## Tuning the uniaxial stress of V2Se8I (I422) by strain along [110] under uniaxial stress

The study seeks the strain along [110] under uniaxial stress at which V2Se8I (I422) has a uniaxial stress of 0.353 GPa, within 0.040 GPa. We run PET-MAD-S 1.6 in UPET 0.3.1 to find it. Runs are available at -1.5, -0.75, +0.75 and +1.5 % and at no other setting.

Our first run uses −1.5 % and returns −0.403 GPa. With the value too low, the study turns to the side that the physics favours, because more stretching needs more tensile stress. It runs −0.75 % and obtains −0.201 GPa.

From the last two runs, a linear estimate puts the target at about +1.31 %. The run at +1.5 %, the nearest available setting, returns 0.344 GPa. The result lies within the tolerance, which ends the search after three runs.